Among 12 crystals that contain zirconium, which one reaches a Debye temperature of 540.1 K, to within 10.0 K? Candidates are calculated one by one with PBE in the unnamed code.

The following table shows the volume per atom of the candidates, as obtained in earlier calculations.

| candidate | volume per atom (Å³) |
|---|---|
| ZrAs2S6 (P4_2/m) | 29.177 |
| Zr3Si3N8 (P-6) | 13.859 |
| ZrHfN2 (C2/m) | 11.947 |
| ZrMnF6 (Fm-3m) | 17.926 |
| Zr3HfO8 (Immm) | 13.014 |
| ZrHfSiGe (Pmma) | 18.642 |
| NaLaZr2O6 (Cmmm) | 13.857 |
| ZrHf2SnO8 (Cm) | 14.397 |
| ZrZnF6 (Fm-3m) | 16.925 |
| Zr3N4 (Fd-3m) | 13.730 |
| Zr2N2O (I4/mmm) | 17.960 |
| ZrSiN2O (P2_1) | 16.081 |

For crystals that contain zirconium, those whose volume per atom is larger have mostly had a Debye temperature that is lower, according to earlier results. That guides which candidate comes next. I start with ZrMnF6, which gives 364.2 K. Below target. The next choice is ZrHfN2, with a smaller volume per atom of 11.947 Å³, giving 550.0 K. So this is the crystal that fits the target of 540.1 K. The search ends after two runs.